# Searching crystals of space group R-3m for a target minimum direct gap

The task is to find, among 9 crystals of space group R-3m, the one with a minimum direct gap of 1.65 eV within 0.20 eV. Calculations with HSE06@PBE in GPAW treat the candidates one by one. The crystal structures come from an earlier relaxation with a different method, LDA. The following table lists the mean atomic mass of each candidate, which is already known.

| candidate | mean atomic mass (u) |
|---|---|
| Na2BrCl | 40.3 |
| NaGaF4 | 28.1 |
| NaTlF4 | 50.6 |
| Ag2ICl | 94.5 |
| Rb2ICl | 83.3 |
| NaICl2 | 55.2 |
| NaYF4 | 31.3 |
| SiC | 20.0 |
| NaInF4 | 35.6 |

The search relies on a trend from earlier results for crystals of space group R-3m: where the mean atomic mass is higher, the minimum direct gap is mostly smaller. Starting with Na2BrCl, the search obtains 5.69 eV. That is too high, so the next candidate has a higher mean atomic mass: Rb2ICl, with a mean atomic mass of 83.3 u. It gives 4.95 eV. Too high. A candidate with a higher mean atomic mass follows, namely Ag2ICl at 94.5 u, and yields 1.59 eV. With this match, the search concludes after three runs.